### Finding the thickness of a film with (100) faces that gives IrSi (Pnma) a chosen density of states near the Fermi level

The question here is at which thickness of a film with (100) faces the density of states near the Fermi level of IrSi (Pnma) reaches 0.582 states/eV per atom, within 0.005 states/eV per atom. I answered it with PBE calculations in GPAW 26.7.0. The set of possible settings is 8.4, 11.1, 13.9 and 16.7 Å, and no others can be run.

At 16.7 Å, the first run gives 0.543 states/eV per atom. The first result, taken at the outermost setting, was under the target. The search can only move one way from there, so 13.9 Å followed, giving 0.580 states/eV per atom. This is within the tolerance. The search is complete.